Searching crystals that contain gallium for a wanted maximum zone-centre phonon frequency without LO shift

Our question: which of 14 crystals that contain gallium has a maximum zone-centre phonon frequency without LO shift of 353 cm⁻¹, within 8 cm⁻¹? We calculate the maximum zone-centre phonon frequency without LO shift for one candidate at a time, with LDA in CP2K 2026.2. Earlier calculations give the mean nearest-neighbour distance of each candidate. They are listed below.

| candidate | mean nearest-neighbour distance (Å) |
|---|---|
| AlGaSbAs (I2_12_12_1) | 2.493 |
| GaInSe2 (P-3m1) | 2.538 |
| GaInSe2 (P-6m2) | 2.524 |
| AlGa2InBi2As2 (Pm) | 2.533 |
| Ga2GeTe4 (R-3m) | 2.770 |
| GaInBiP (Pmm2) | 2.527 |
| GaInS3 (Cmc2_1) | 2.319 |
| GaIn2SbP2 (Imm2) | 2.452 |
| AlGa2As3 (P3m1) | 2.433 |
| GaCdCu (Pmmm) | 2.539 |
| Ga2Ge2Te5 (P-3m1) | 2.793 |
| LaGa6 (Pm-3m) | 2.525 |
| Ga2CuPSe2 (I-4m2) | 2.350 |
| GaInTe2 (P-6m2) | 2.658 |

Here a rule from crystals that contain gallium helps. As the mean nearest-neighbour distance goes up, the maximum zone-centre phonon frequency without LO shift mostly goes down in these crystals. We choose accordingly.

Candidate one is Ga2GeTe4, with a result of 172 cm⁻¹. With the result below the target, the search moved to AlGa2As3, whose mean nearest-neighbour distance is smaller at 2.433 Å, and obtained 372 cm⁻¹. From a straight line through the last two results, we expect the target near a mean nearest-neighbour distance of 2.465 Å. Among those left, GaIn2SbP2 is nearest, with 2.452 Å. There we get 355 cm⁻¹. We have found the crystal we were looking for. The search is over.